Using WC in SIESTA 5.4.2, we calculate the effective electron mass of 10 crystals of four elements one at a time until one comes to 0.354 mₑ, within 0.010 mₑ. From earlier calculations, the minimum direct gap of each candidate is already known, and the table below lists these values.

```
candidate   structure  minimum direct gap (eV)
Cs2AgSbCl6      Fm-3m                    2.274
Ba2ZrPbO6      P4/mmm                    1.424
AlGa6As3P4        R3m                    0.964
ZnCdSiO4         Imma                    1.114
KLaSn2O6       P4/mmm                    1.399
Ba2TiPbO6       Fm-3m                    1.309
Li2TaNbO6         R-3                    2.887
MgZnTeSe         Pmm2                    1.307
ScGa2InSe6         R3                    0.525
Y2AlInN4         P3m1                    1.184
```

Among crystals of four elements, a larger minimum direct gap has mostly gone together with a larger effective electron mass in earlier results. This helps us decide which candidate to try.

We start with MgZnTeSe, which gives 0.130 mₑ. To bring the result up, we choose Cs2AgSbCl6, whose minimum direct gap is larger at 2.274 eV. The calculation gives 0.356 mₑ. This crystal meets the target of 0.354 mₑ within the tolerance, which ends the search after two runs.